The question is which of 10 crystals of space group Imm2 has an effective electron mass of 0.10 mₑ, within 0.02 mₑ. We calculate the effective electron mass with LDA in CP2K, one candidate at a time. Before these calculations, the structures had already been relaxed with r2SCAN.

For each candidate, the minimum direct gap is known from previous calculations, as listed below.

| candidate | minimum direct gap (eV) |
|---|---|
| MgZn3CdSe5 | 0.961 |
| Al2Ga2InAs5 | 0.515 |
| Al2Ga2InP5 | 1.332 |
| Zn5SeS4 | 1.559 |
| Cd5SeS4 | 0.578 |
| Zn5Te2Se2S | 0.851 |
| Mg5SeS4 | 2.569 |
| AlGaCu2O4 | 1.413 |
| Al2Ga2InN5 | 1.543 |
| GaBiTeS2 | 1.096 |

Within crystals of space group Imm2, earlier results link a larger minimum direct gap to a larger effective electron mass in most cases. This relation shapes the choice of candidates.

For the first candidate, GaBiTeS2, the result is 0.79 mₑ. The result is above the target, which points to a crystal with a smaller minimum direct gap. Next is Al2Ga2InAs5 (0.515 eV), giving 0.04 mₑ. A straight line through the last two results puts the target at a minimum direct gap of about 0.561 eV. Of the remaining candidates, Cd5SeS4 (0.578 eV) comes nearest, and it gives 0.07 mₑ. Too low. We therefore moved to a larger minimum direct gap and took Zn5Te2Se2S, with 0.851 eV. It yields 0.08 mₑ. That matches the target of 0.10 mₑ within the tolerance, and the search ends after four runs.